Which of 12 films that contain gallium has an ionisation energy of 5.389 eV, within 0.040 eV? Candidates are calculated one by one with PBE in CP2K 2026.2.

Band gap of the candidates, from earlier calculations:

\begin{tabular}{lrrr}
\hline
candidate & crystal structure & film & band gap (eV) \\
\hline
AlGa2P3(010) & – & 12 Å, P at the surface & 1.229 \\
Ga5BiSb4(11-20) & R3m & 4.4 Å & 0.874 \\
MgScGaO4(11-20) & R3m & 5.0 Å & 2.978 \\
AlGa4As5(010) & Cm & 8.2 Å & 1.132 \\
Ga3Sb2As(11-20) & P3m1 & 8.6 Å & 0.687 \\
AlGaInAs3(010) & Imm2 & 8.3 Å & 1.079 \\
GaIn2As2P(100) & I-4m2 & 4.2 Å & 1.328 \\
AlGa2In2P5(11-20) & R3m & 8.0 Å & 1.421 \\
GaCuS2(110) & I-42d & 7.6 Å & 1.248 \\
GaAlAs2(11-20) & R3m & 10.2 Å & 0.849 \\
AlGaInP3(010) & Imm2 & 4.0 Å & 1.726 \\
GaCuO2(11-20) & P6\_3/mmc & 4.5 Å & 0.452 \\
\hline
\end{tabular}

Earlier results for films that contain gallium show that a larger band gap mostly comes with a higher ionisation energy. This guides the choice of candidate.

Starting with Ga3Sb2As(11-20), the ionisation energy comes out as 4.641 eV. Result too low. Next candidate AlGaInP3(010), band gap 1.726 eV, larger than before. Result 5.590 eV. A straight line through the last two results puts the target at a band gap of about 1.506 eV. Closest remaining: AlGa2In2P5(11-20) (1.421 eV), giving 5.413 eV. That matches the target of 5.389 eV, so this crystal is the answer. Search closed after three runs.